Search over the biaxial strain in the (11-20) plane for a target volume per atom in NbAlCd2S6 (R3)

The target is a volume per atom of 22.06 Å³ ± 0.03 Å³ for NbAlCd2S6 (R3). The biaxial strain in the (11-20) plane is varied and each setting is evaluated with PBE in GPAW 26.7.0. Calculations are available only at the following settings: -0.75, 0, +0.75 and +1.5 %.

An initial run at -0.75 % gives 21.43 Å³.
It is known that stretching a crystal usually gives it more volume. As the value so far is too low, the search moves to +0.75 %, which gives 21.84 Å³.
Taking the last two results as linear gives about +1.55 % for the target. The nearest available setting is +1.5 %, with 22.05 Å³.
This meets the target of 22.06 Å³ within tolerance, and the search stops.